This search goes through 10 films that contain fluorine to find an ionisation energy of 3.6 eV, within 0.2 eV. One candidate is calculated at a time, using LDA in GPAW 26.7.0. Relaxation of the structures was done earlier, using r2SCAN.

Known values of the band gap, from earlier calculations, are listed for each candidate below.

| candidate | crystal structure | film | band gap (eV) |
|---|---|---|---|
| RbAsF6(11-20) | R-3 | 3.8 Å | 5.577 |
| GaInF6(11-20) | R-3 | 12.9 Å | 3.102 |
| K2SiF6(110) | Fm-3m | 5.7 Å | 6.641 |
| Cs2PtH3F3(110) | Fmm2 | 12.4 Å | 2.258 |
| BaCdAsF(100) | P4/nmm | 8.8 Å | 0.813 |
| CaF2(111) | fluorite | 18.8 Å | 6.742 |
| BeF2(0001) | P3_121 | 10.6 Å | 6.587 |
| PbF2(001) | Pnma | 7.6 Å | 4.302 |
| RbNaF2(110) | P4/mmm | 13.2 Å | 4.523 |
| Ca2SF2(10-11) | P-3m1 | 9.0 Å | 1.091 |

Previous results for films that contain fluorine suggest a link: a larger band gap mostly comes with a higher ionisation energy. The choice of candidates follows this. For a start, Cs2PtH3F3(110) is taken. Its ionisation energy is 5.6 eV. That is too high, so the next candidate has a smaller band gap: BaCdAsF(100), with 0.813 eV. It gives 3.7 eV. With 3.7 eV, BaCdAsF(100) meets the target. In total, two runs were made.